### Finding the pressure that gives V (bcc) its desired density

The aim here is to find the pressure at which V (bcc) attains a density of 7.031 g/cm³, to within 0.020 g/cm³. The answer comes from calculations with LDA, run in VASP. Within this study, a crystal can be computed at 0, 4, 8, 12 and 16 GPa only.

An initial run is made at 4 GPa, and it gives 6.842 g/cm³. It is well established that pressure raises the density. As the current result was too low, the setting 8 GPa was the sensible next choice, and it returned 6.962 g/cm³. A linear estimate from the two most recent results points to roughly 10.3 GPa. The closest setting that can be used is 12 GPa, and it yields 7.077 g/cm³. No setting met the target. The results at 8 GPa and 12 GPa, which are neighbouring settings, bracket 7.031 g/cm³, yet neither lies within the tolerance. The closer of the two is 12 GPa, at 7.077 g/cm³, and a straight-line interpolation between them reaches the target near 10.4 GPa.